The question addressed here is which of 12 crystals of two elements reaches a density of 6.373 g/cm³, with a tolerance of 0.300 g/cm³. It is answered by calculating the density with r2SCAN in VASP, candidate by candidate.

The mean atomic mass of each candidate is already known and is listed below.

```
candidate             mean atomic mass (u)
Cd7Ag (Fm-3m)                          112
Ba4Bi3 (I-43d)                         168
WC (zinc blende)                        98
CrP (NiAs type)                         41
Zn2Ge (antifluorite)                    68
LiBi (P4/mmm)                          108
CaSb2 (Cmcm)                            95
Si3Sn (P-4m2)                           51
TaN (I4_1md)                            97
RuGe2 (I4/mmm)                          82
Ag3Sn (Imm2)                           111
Ti4W5 (P-3m1)                          123
```

Earlier results for crystals of two elements show that those with a higher mean atomic mass mostly have a higher density. This trend guides the choice of the next candidate. RuGe2 is taken as the starting candidate, and its density is found to be 9.037 g/cm³. With the value too high, Si3Sn is chosen next for its lower mean atomic mass of 51 u. The calculation returns 3.589 g/cm³. A linear estimate from the two most recent results places the target near a mean atomic mass of 67 u. The closest remaining candidate is Zn2Ge (68 u), which yields 6.370 g/cm³. With this result inside the tolerance, the crystal sought has been found after three runs.